### The Fermi velocity of MnTe (zinc blende) as a function of biaxial strain in the (111) plane

For MnTe (zinc blende), we want the biaxial strain in the (111) plane at which its Fermi velocity equals 2.07 ×10⁵ m/s within 0.02 ×10⁵ m/s. Runs with PBEsol in GPAW 26.7.0 settle this. Only the settings -1.5, -0.75, 0, +0.75 and +1.5 % were available for the calculations.

At 0 %, the first calculation gives 2.17 ×10⁵ m/s. The value is above the target. With only one run we cannot tell which direction helps, so we try -0.75 % as well, which gives 2.24 ×10⁵ m/s.

A linear estimate from the last two runs puts the target near +1.07 %, so we run at +0.75 %, the closest setting available, and get 2.08 ×10⁵ m/s. Since the result now agrees with the target within the tolerance, no further runs are needed.